We look for a crystal with a maximum atomic spin moment of 3.1 μB, give or take 0.1 μB, among 12 films with (110) faces that contain palladium. Each candidate is calculated in turn with PBE in VASP 6.6.1. The candidates and their density of states near the Fermi level, as known from earlier calculations, are these:

```
candidate      crystal structure                     film  DOS within 0.2 eV of the Fermi level (states/eV per atom)
NiPdPt2(110)                Pmmm                    8.9 Å                                                      1.686
MnCoNiPd(110)               Pmm2                    4.3 Å                                                      1.085
Ni3Pd2(110)               I4/mmm                    7.6 Å                                                      1.722
NiAu2Pd(110)              P4/mmm                    6.2 Å                                                      1.282
Ni2Pd7(110)                    –  12 Å, Ni at the surface                                                      1.565
MnAlNiPd(110)               P4mm                    4.2 Å                                                      0.556
Ni5Pd2(110)                    –   9 Å, Pd at the surface                                                      1.630
FeCoPd2(110)                Pmmm                    6.6 Å                                                      1.014
Fe2PdPt(110)                Pmmm                    8.8 Å                                                      0.933
NiPd(110)                 P4/mmm                    9.6 Å                                                      1.643
MnCo2Pd(110)                P4mm                    3.9 Å                                                      1.169
Co2PdPt(110)                Pmmm                    8.7 Å                                                      1.281
```

In films with (110) faces that contain palladium, as earlier results show, the maximum atomic spin moment mostly decreases as the density of states near the Fermi level becomes higher. This served as our guide in the search.

First we calculate NiAu2Pd(110) and obtain 0.7 μB. Since the value is too low, the next choice is MnAlNiPd(110), with a lower density of states near the Fermi level of 0.556 states/eV per atom. Its result is 3.9 μB. Since the value is too high, the next choice is FeCoPd2(110), with a higher density of states near the Fermi level of 1.014 states/eV per atom. Its result is 3.1 μB. This is within the tolerance of the target value, so this crystal is the one we wanted and no further candidates need to be checked.